Problem: determine the share of N replaced by C that gives TiNbN2 (P4/mmm) a volume per atom of 10.208 Å³ ± 0.030 Å³. Method: PET-OMAD-S, as run in UPET. The admissible settings are 0, 25, 50, 75 and 100 %, and no values between them are computed.

Starting at 0 %, the calculation gives 9.970 Å³. Since the first run sat at the end of the available range and fell short of the target, the remaining candidates all lie on one side. 50 % is taken next and yields 10.261 Å³.

Since the target falls between the values at 0 % and 50 %, the next run is at 25 %. It gives 10.128 Å³. No setting meets the target. The target of 10.208 Å³ lies between the results for 25 % and 50 %, which are neighbouring settings, but neither result is within the tolerance. The closest is 50 %, with 10.261 Å³. A straight line between the two results reaches 10.208 Å³ at about 40 %.